Among 10 crystals of the CsCl type, we looked for one with a Debye temperature of 161.69 K, within 10.00 K. The Debye temperature was calculated with LDA in VASP, candidate by candidate. Each candidate came with a known mean atomic mass, shown below.

```
candidate	mean atomic mass (u)
MgHg	112.4
NbV	71.9
TiRu	74.5
NbMo	94.4
AlRh	64.9
SrHg	144.1
ScCd	78.7
CaHg	120.3
MgRh	63.6
GaPd	88.1
```

We relied on a trend seen in crystals of the CsCl type. Where the mean atomic mass was higher, the Debye temperature was mostly lower. The next candidate was picked on that basis.

ScCd was calculated first. The Debye temperature was 295.94 K. That was too high. So a crystal with a higher mean atomic mass came next: MgHg, with 112.4 u. It gave 159.69 K. That was within the tolerance, so this crystal was the one sought. No more crystals were tried.